Problem: which of the 13 crystals of space group Cc has a formation energy of -0.2475 eV/atom, to within 0.0300 eV/atom? The formation energy is calculated with PET-MAD-S 1.6 in UPET, one candidate at a time. The mean atomic mass, already known for each candidate, is listed below.

```json
[
  {"candidate": "GaInTeS2", "mean atomic mass (u)": 75.25},
  {"candidate": "LiAsSe2", "mean atomic mass (u)": 59.95},
  {"candidate": "InAuSn3", "mean atomic mass (u)": 133.58},
  {"candidate": "AlAuS3", "mean atomic mass (u)": 64.03},
  {"candidate": "ZnCd2Te3", "mean atomic mass (u)": 112.17},
  {"candidate": "CuPdIr2B2", "mean atomic mass (u)": 96.00},
  {"candidate": "AgHgAsS3", "mean atomic mass (u)": 79.93},
  {"candidate": "InHgAsS3", "mean atomic mass (u)": 81.09},
  {"candidate": "Ga3AsP2", "mean atomic mass (u)": 57.67},
  {"candidate": "Ga3Sb2As", "mean atomic mass (u)": 87.94},
  {"candidate": "Si5GeSb8", "mean atomic mass (u)": 84.80},
  {"candidate": "HfSi3Ge2N8", "mean atomic mass (u)": 37.15},
  {"candidate": "Al2GaSb3", "mean atomic mass (u)": 81.49}
]
```

For crystals of space group Cc, earlier results show the formation energy is mostly higher where the mean atomic mass is higher. That points the way.

First, Si5GeSb8: 0.3112 eV/atom. The result is too high, so a crystal with a lower mean atomic mass comes next: HfSi3Ge2N8, with a mean atomic mass of 37.15 u. It gives -0.9554 eV/atom. A straight line through the last two results puts the target at a mean atomic mass of about 63.78 u. Of those left, AlAuS3 is nearest (64.03 u) and gives -0.5252 eV/atom. From the last two results, a straight line places the target at about 81.38 u in mean atomic mass. We take Al2GaSb3 (81.49 u) and obtain -0.2495 eV/atom. We have found the crystal matching -0.2475 eV/atom, after four runs.